Using PBE in VASP, we searched for the pressure at which the volume per atom of Sc3GaN4 (Pmm2) came to 12.74 Å³, within 0.03 Å³. The only settings at which runs could be carried out were 0, 2, 4 and 8 GPa.

The first run, at 0 GPa, gave 13.06 Å³.

At this point the value was too high. From physics, pressure lowers the volume per atom. Following this, 2 GPa was run next and gave 12.90 Å³.

A linear estimate based on the last two runs gave about 4.0 GPa. The run at the nearest available setting, 4 GPa, gave 12.75 Å³.

Since this lay within the tolerance, no further runs were needed, and three runs had been made in total.